**Which of the crystals of space group Pm that contain germanium has the density we want**

We're looking through 8 crystals of space group Pm that contain germanium for a density of 7.8 g/cm³, with a tolerance of 0.2 g/cm³. The density of each candidate is calculated with PBEsol in CP2K 2026.2 as we go.

Here is the mean atomic mass of each candidate, which is already known:

| candidate | mean atomic mass (u) |
|---|---|
| PdPt3Si2Ge2 | 111.64 |
| Si5Ge2SnC4 | 37.70 |
| Co2NiPtGe4 | 82.77 |
| Ni2Pt2Si3Ge | 83.05 |
| Hf2Ni2Si3Ge | 78.91 |
| Si3Ge3SnC | 54.11 |
| CoRu3Si2Ge2 | 70.45 |
| NiPtSiGe | 88.62 |

Because earlier results for crystals of space group Pm that contain germanium show a higher mean atomic mass mostly paired with a higher density, the mean atomic mass guides which candidate to try.

We start with NiPtSiGe, whose density comes out as 10.4 g/cm³.

That is too high, so a crystal with a lower mean atomic mass comes next: CoRu3Si2Ge2, with a mean atomic mass of 70.45 u. It gives 8.5 g/cm³.

The result exceeds the target, and the search turns to a lower mean atomic mass. The choice is Si3Ge3SnC, at 54.11 u, which yields 4.4 g/cm³.

Between 54.11 u and 70.45 u: that's the mean atomic mass the wanted crystal should have, judging by the results and the rule we followed. Unfortunately, none of the untried candidates has a mean atomic mass in that interval, so there's nothing left to pick. Of the three runs we made, the one that got nearest was for CoRu3Si2Ge2, at 8.5 g/cm³.